Dependence of the volume per atom of LaAlO3 (R-3c) on biaxial strain in the (0001) plane

For LaAlO3 (R-3c), the biaxial strain in the (0001) plane yielding a volume per atom of 10.616 Å³ to within 0.030 Å³ is sought. PET-MAD-S 1.6 calculations with UPET are used for this purpose. The search was confined to the discrete settings -1, 0, +1 and +2 %.

An initial run at +2 % yields 11.152 Å³. Because stretching a crystal usually gives it more volume and the current value was too high, +1 % was chosen for the next run, giving 10.974 Å³.

From a straight line through the two most recent results, the target is expected at about −1.0 %. At −1 %, the nearest available setting, 10.626 Å³ is obtained. The target of 10.616 Å³ is thus met within the tolerance, and no further runs were required.